Searching crystals of space group P4/mmm for the desired density

The aim here is to find which of 9 crystals of space group P4/mmm has a density of 12.97 g/cm³ within 0.20 g/cm³, calculating the density with rev-vdW-DF2 in VASP for one candidate at a time. The following table gives the known mean atomic mass of each candidate.

\begin{tabular}{lr}
\hline
candidate & mean atomic mass (u) \\
\hline
ZnSn3O4 & 60.69 \\
Rb2CdCl2F2 & 56.03 \\
ZnCu2WO4 & 55.04 \\
Na2BrCl & 40.33 \\
Al2SbAs & 62.66 \\
InAuPd2 & 131.16 \\
ZnO & 40.69 \\
Cd3SnS4 & 73.02 \\
AlAuS2 & 72.02 \\
\hline
\end{tabular}

For crystals of space group P4/mmm, previous results indicate that the density is mostly higher when the mean atomic mass is higher, and the search made use of this.

The search begins with AlAuS2, which gives a density of 6.84 g/cm³.

To raise the value, the search moves to a higher mean atomic mass and takes InAuPd2 (131.16 u), which gives 13.04 g/cm³.

This is the crystal that was sought, and the search ends here.